We want to know at what pressure the mean nearest-neighbour distance of Sr3ZrTi2O9 (P4/mmm) comes to 2.1276 Å, give or take 0.0010 Å. To find out, we run PBE in Quantum ESPRESSO. Calculations are limited to this set: 0, 2, 4 and 8 GPa.

The first run, at 0 GPa, gives 2.1424 Å. The result so far is too high. Since pressure usually brings the atoms closer together, the next run uses 4 GPa, which gives 2.1271 Å. That is close enough to 2.1276 Å, and the search ends after two runs.